**Search over pressure for a target volume per atom in Si2SnO6 (C2)**

At which pressure does Si2SnO6 (C2) reach a volume per atom of 13.5 Å³, to within 0.1 Å³? This is settled by r2SCAN calculations run in VASP. Runs can be done at 0, 1.5, 3 and 6 GPa only.

Run 1, at 0 GPa, comes out at 14.0 Å³. Because pressure lowers the volume per atom, a value that is too high means stepping toward 3 GPa. Result: 13.0 Å³. Fitting a straight line to the last pair of runs points to about 1.5 GPa. At 1.5 GPa, the nearest setting on offer, the result is 13.5 Å³. This meets the tolerance. Search finished.